Finding among crystals of three elements a crystal with a given mean nearest-neighbour distance

The aim is to find, among 11 crystals of three elements, a crystal with a mean nearest-neighbour distance of 2.6541 Å, accepted within 0.0200 Å. Each candidate is calculated separately with PBE, using VASP.

Each candidate's mean atomic mass is already known. The table below lists these values.

```
candidate          mean atomic mass (u)
ZrTaMn (Imma)                     109.0
Ba3Cd2Bi3 (P-4m2)                 158.0
Nb2CoNi (Pmmm)                     75.9
Al2GaP3 (P3m1)                     36.1
Si2GeN4 (P2_1/m)                   26.4
Al2NiCu (Imm2)                     44.1
MnNiCl4 (Cmmm)                     42.6
MoSiGe (Cmmm)                      65.6
Al2SbAs (R3m)                      62.7
TiNb2N3 (P2/m)                     45.9
AlSb2P3 (P-6m2)                    60.6
```

For crystals of three elements, earlier results indicate that the mean nearest-neighbour distance is mostly larger where the mean atomic mass is higher. The search uses this to decide which candidate to try. For the first candidate, Ba3Cd2Bi3, the calculation gives 3.4945 Å. Since the value is too high, a candidate with a lower mean atomic mass is chosen next. This is Nb2CoNi, whose mean atomic mass is 75.9 u, and its result is 2.6896 Å. By a straight line through the two latest results, the target lies near a mean atomic mass of 72.3 u. So next is MoSiGe, at 65.6 u: 2.6407 Å. That meets the target of 2.6541 Å within the tolerance, and the search stops after three runs.